This part of the report searches for the strain along [100] under uniaxial stress that gives K2TaNbO6 (P4/mmm) a minimum direct gap of 3.368 eV, within 0.007 eV, based on calculations with HSE06 in the unnamed code. For the structures, I used geometries that had been relaxed earlier with LDA. Only the settings 0, +1.5, +3 and +4.5 % were available for the runs.

The first run, at +3 %, gives 3.325 eV. Since the value is too low and a single run cannot tell which direction to move in, a second run at +4.5 % was needed, and it gives 3.282 eV.

A straight line through the last two runs reaches the target at about +1.5 %, so the next run was made at the nearest available setting, +1.5 %, which gives 3.369 eV. Since this result lies within the tolerance, the search was complete after three runs.